### Search for a target transverse speed of sound among crystals of two elements

Calculations with SevenNet-l3i5 in SevenNet, carried out for one candidate at a time, are used to find which of 12 crystals of two elements has a transverse speed of sound of 1.5 km/s within 0.1 km/s.

From earlier calculations, the candidates have the following values of mean nearest-neighbour distance.

```
candidate           mean nearest-neighbour distance (Å)
SiGe (P3m1)                                      2.4162
CrNi4 (I4/m)                                     2.4736
NiIr3 (Cu3Au type)                               2.6814
CaPb3 (Cu3Au type)                               3.5200
AlCo (CsCl type)                                 2.4721
NbMo3 (P2/m)                                     2.7130
V3Rh5 (Amm2)                                     2.6172
TiMo3 (Cmmm)                                     2.7150
InNi3 (I4/mmm)                                   2.6130
Sn3N4 (I-43d)                                    2.0723
ZrO2 (P4_2/nmc)                                  2.0952
CuRu3 (R-3m)                                     2.6813
```

For crystals of two elements, previous results show a lower transverse speed of sound in most cases where the mean nearest-neighbour distance is larger. This relation directs the search. For the first candidate, InNi3, the calculation gives 2.3 km/s. As the result exceeds the target, the next candidate has a larger mean nearest-neighbour distance. This is TiMo3, at 2.7150 Å, which gives 2.2 km/s. The last two results, taken on a straight line, point to a mean nearest-neighbour distance of about 3.4290 Å. The closest remaining crystal, CaPb3 with 3.5200 Å, gives 0.9 km/s. The search ended without a match. The results so far and the rule that guided the search place the wanted crystal at a mean nearest-neighbour distance between 2.7150 Å and 3.5200 Å, but none of the untried candidates lies in that range. The closest result was that of CaPb3, at 0.9 km/s.